# Mg2Zn5O7 (R3m): finding the biaxial strain in the (10-10) plane that gives the wanted mean nearest-neighbour distance

At what biaxial strain in the (10-10) plane does the mean nearest-neighbour distance of Mg2Zn5O7 (R3m) reach 1.9813 Å, within 0.0004 Å? We answer this with MACE-MPA-0+D3(BJ) calculations in MACE 0.3.16. Only a fixed set of settings can be run: -0.5, 0, +0.5 and +1 %.

We start at 0 %. The result is 1.9847 Å. With the value too high, we look to what we know: stretching a crystal usually moves its atoms apart. This points to -0.5 %, which gives 1.9815 Å. That is within the tolerance, so the search stops here.